### Which strain along a shortest lattice vector under uniaxial stress gives B2PN (single layer) the band gap we want

So for B2PN (single layer), we're looking for the strain along a shortest lattice vector under uniaxial stress where the band gap comes out at 1.519 eV, within 0.030 eV. The runs are PBEsol, done in Quantum ESPRESSO 7.5. Runs are possible at -1.6, -0.8, 0, +0.8 and +1.6 %. That's the full list.

At 0 %, the result is 1.632 eV. That's our starting point. The value is too high. To see which way it moves, we need a second run. At -0.8 % it's 1.504 eV. That is close enough to 1.519 eV. The search is done after two runs.